Setting the film height of ZrPtSe3S (single layer) by way of the biaxial strain in its plane

At which biaxial strain in its plane does the film height of ZrPtSe3S (single layer) reach 3.28 Å, within 0.01 Å? Calculations with PBEsol in GPAW should answer this. The available settings are -1.5, -0.75, 0, +0.75 and +1.5 %, and no others.

The first run, at -0.75 %, gives 3.34 Å.

The value is above the target. To see which way the setting acts, we try -1.5 % and get 3.36 Å.

Drawing a straight line through the last two results gives roughly +1.50 %. The nearest setting we can use is +1.5 %, and it gives 3.26 Å.

The last two runs, joined by a straight line, point to about +0.90 %. So the next run is at +0.75 %, the nearest setting available, and it gives 3.29 Å.

That matches 3.28 Å within the tolerance, so no more runs are needed.

Here are the runs from this text, listed in order.

| strain (%) | height (Å) |
|---|---|
| -0.75 | 3.34 |
| -1.5 | 3.36 |
| 1.5 | 3.26 |
| 0.75 | 3.29 |